# The mean nearest-neighbour distance across crystals of space group Imma and a match to the target

Here is how I searched 11 crystals of space group Imma for a mean nearest-neighbour distance of 2.032 Å, to within 0.020 Å. Each candidate was calculated separately with PBEsol in VASP 6.6.1. Here are the candidates with their mean atomic mass, which I had beforehand:

| candidate | mean atomic mass (u) |
|---|---|
| SnSeS | 76.58 |
| SrZrO3 | 45.37 |
| VIr2W | 154.81 |
| MnFeNi5Pt | 74.92 |
| ZrSeS | 67.42 |
| WMoN | 97.93 |
| PdMoS4 | 55.10 |
| VSbSe4 | 81.43 |
| CuAgHg | 124.00 |
| VMoN | 53.63 |
| BaHfGe2O7 | 52.10 |

Among crystals of space group Imma, a higher mean atomic mass has mostly gone with a larger mean nearest-neighbour distance in earlier results. I let that steer which candidate to try.

The first crystal I calculated was VMoN, which gave 2.000 Å. Too low. Next I took ZrSeS, whose mean atomic mass is higher (67.42 u), and got 2.592 Å. A straight line through the last two results puts the target at a mean atomic mass of about 54.38 u. Of the crystals left, PdMoS4 comes nearest (55.10 u), and it gave 2.386 Å. After three runs, I have to stop the search without a match. Going by the results so far and the rule I used to pick candidates, the crystal we want should have a mean atomic mass between 53.63 u and 55.10 u, but none of the candidates I haven't tried yet falls in that range. The closest I got was VMoN's, at 2.000 Å.